Among 11 crystals that contain silicon, one with a minimum direct gap of 3.9 eV is sought. The tolerance is 0.2 eV. Candidates are calculated one after the other with MS2 in VASP 6.6.1. The crystal structures were relaxed beforehand with PBEsol.

The table below gives the known mean atomic mass of each candidate.

| candidate | structure | mean atomic mass (u) |
|---|---|---|
| MoSi2 | P6_222 | 50.7 |
| Si4SnC5 | I-4 | 29.1 |
| SiGeO4 | Imm2 | 27.5 |
| MgAg2SiSe4 | I-4 | 73.0 |
| Si3CO8 | C2 | 18.7 |
| SiGe | P3m1 | 50.4 |
| HfSiO4 | P2 | 45.1 |
| SiS2 | I-42d | 30.7 |
| SnSiO4 | Cmmm | 35.1 |
| SiO2 | rutile | 20.0 |
| HfSiO4 | Fmmm | 45.1 |

The candidates are crystals that contain silicon. For such crystals that contain silicon, earlier results link a higher mean atomic mass with a smaller minimum direct gap in most cases. The choice relies on this link.

The first candidate is Si4SnC5. Its minimum direct gap comes out at 2.4 eV. This lies below the target. The search moves to a lower mean atomic mass. The candidate is Si3CO8 (18.7 u), and it gives 6.4 eV. Linear estimate: the target lies at a mean atomic mass of about 25.2 u. Among those left, SiGeO4 is closest, with 27.5 u. It gives 4.6 eV. No crystal was found. By the guiding rule, the mean atomic mass should lie between 27.5 u and 29.1 u. None of the remaining candidates has a mean atomic mass in that window. The nearest value was 4.6 eV, for SiGeO4. The target was 3.9 eV.